### Minimum direct gap of CaH2O2 (P-3m1) tuned by biaxial strain in the (0001) plane

Calculations with r2SCAN+D4 in VASP were used to find the biaxial strain in the (0001) plane that brought the minimum direct gap of CaH2O2 (P-3m1) to 4.67 eV, within 0.02 eV. Runs were possible only at 0, +1.5, +3 and +4.5 %.

Started at +4.5 %. Result: 4.54 eV.

The result of the first run, made at an end of the range of settings, was too low. That left only the settings on one side. +3 % was tried next and gave 4.67 eV. This result was close enough to the target of 4.67 eV, within the tolerance, and the search was finished.